Calculations with PBEsol in CP2K are run on 10 crystals of space group Pm that contain germanium in turn. The aim is a density of states near the Fermi level of 0.24 states/eV per atom. The tolerance is 0.02 states/eV per atom. The following table lists the volume per atom of each candidate. These values come from earlier calculations.

\begin{tabular}{lr}
\hline
candidate & volume per atom (Å³) \\
\hline
PtIrSiGe & 15.308 \\
CoPt3Si2Ge2 & 14.803 \\
CoPd3Si2Ge2 & 14.669 \\
PdPt3Si3Ge & 15.305 \\
Ti2Ni2Si3Ge & 13.780 \\
SiGe4Sn2Pb & 28.455 \\
Pt4SiGe3 & 16.150 \\
Ni3PdSi3Ge & 13.011 \\
Hf2Ni2Si3Ge & 15.045 \\
Zr2Ni2Si3Ge & 15.228 \\
\hline
\end{tabular}

For crystals of space group Pm that contain germanium, earlier results show a trend. Where the volume per atom is larger, the density of states near the Fermi level is mostly lower. The choice of candidates follows this trend.

The first candidate is Ti2Ni2Si3Ge. Its density of states near the Fermi level comes out as 0.57 states/eV per atom. The value is too high. SiGe4Sn2Pb is calculated next, because its volume per atom of 28.455 Å³ is larger. The result is 0.11 states/eV per atom. Since the value is too low, the next crystal needs a smaller volume per atom. Pt4SiGe3 has a volume per atom of 16.150 Å³. Its calculated value is 0.25 states/eV per atom. This is the crystal the search was looking for. It was found after three runs.